Determination of the pressure at which BP (wurtzite) attains a specified band gap

This record addresses the following question: at which pressure does the band gap of BP (wurtzite) reach 0.625 eV, within 0.010 eV? The answer is determined by calculations with PBEsol in the unnamed code. Results exist for the settings 0, 2.5, 5, 7.5 and 10 GPa only. Intermediate settings were not computed.

A first calculation at 0 GPa gives 0.825 eV. The search began at the end of the range of settings. That result exceeded the target, which leaves settings in only one direction. Accordingly, 5 GPa followed, with a result of 0.692 eV.

From the last two points, a linear estimate puts the target at roughly 7.5 GPa. The nearest setting is 7.5 GPa, where the result is 0.630 eV. With this result the target of 0.625 eV is met within the tolerance, and the search ends.

All of the runs described in this section appear in the table below, ordered as they were performed.

```
pressure (GPa)  band gap (eV)
0                       0.825
5                       0.692
7.5                     0.630
```